# A crystal with a target minimum direct gap among crystals of four elements

To find which of 11 crystals of four elements comes within 0.10 eV of a minimum direct gap of 3.02 eV, I ran PBEsol in GPAW 26.7.0 for one candidate at a time. Structure relaxation was done earlier, with PBE. The table gives the known mean atomic mass of each candidate.

| candidate | mean atomic mass (u) |
|---|---|
| GaCuAsCl (Cc) | 60.91 |
| ZrHfGeO6 (P3m1) | 48.70 |
| LuYAl2O6 (R3) | 41.38 |
| Al2GaIn3N6 (Cm) | 46.02 |
| ZnCdHgS3 (P3m1) | 79.09 |
| HfSiGe4N8 (C2/m) | 43.51 |
| Al2InAs2P (Imm2) | 58.27 |
| Mg2ZrTiO6 (Amm2) | 28.37 |
| Cs2HfWCl6 (P-3m1) | 84.09 |
| AlGaIn2P4 (P3m1) | 56.28 |
| LiMg6InO8 (P4/mmm) | 24.72 |

For crystals of four elements, earlier results show a smaller minimum direct gap mostly in those with a higher mean atomic mass. The search follows this.

The search begins with AlGaIn2P4, whose minimum direct gap is 0.62 eV.

Too low. I moved to a lower mean atomic mass with Mg2ZrTiO6 (28.37 u), which gives 3.05 eV.

This is the crystal in question. The search is finished after two runs.